Among 9 crystals that contain boron, we look for one with a basal-plane lattice thermal conductivity at 300 K of 81.7 W/(m K) within 5.0 W/(m K), calculating candidates one at a time with PET-MAD-S 1.6+D3(BJ) in UPET 0.3.1. Known values of mean atomic mass for the candidates are given below.

| candidate | structure | mean atomic mass (u) |
|---|---|---|
| B3AsN2 | I-4m2 | 22.6 |
| BTe | P-3m1 | 69.2 |
| AlBAs2 | R3m | 46.9 |
| BS | P-3m1 | 21.4 |
| BP | wurtzite | 20.9 |
| Al2BP3 | P3m1 | 26.3 |
| BSe | P-3m1 | 44.9 |
| AlBP2 | P3m1 | 24.9 |
| AlB2Sb3 | I-4m2 | 69.0 |

Since earlier results for crystals that contain boron show that a higher mean atomic mass mostly goes with a lower basal-plane lattice thermal conductivity at 300 K, the choice follows this trend.

The search begins with BTe, with a basal-plane lattice thermal conductivity at 300 K of 69.9 W/(m K). Being too low, the result calls for a lower mean atomic mass. AlB2Sb3, with 69.0 u, gives 66.0 W/(m K). The result for AlB2Sb3 runs against the rule of thumb and lies further from the target, so more than the mean atomic mass matters. We continue. Since the result is too low, we turn to a lower mean atomic mass and take BSe (44.9 u). It gives 103.9 W/(m K). This is too high, so a crystal with a higher mean atomic mass follows: AlBAs2 (46.9 u), which gives 81.6 W/(m K). The search therefore ends here, with this crystal as the one sought.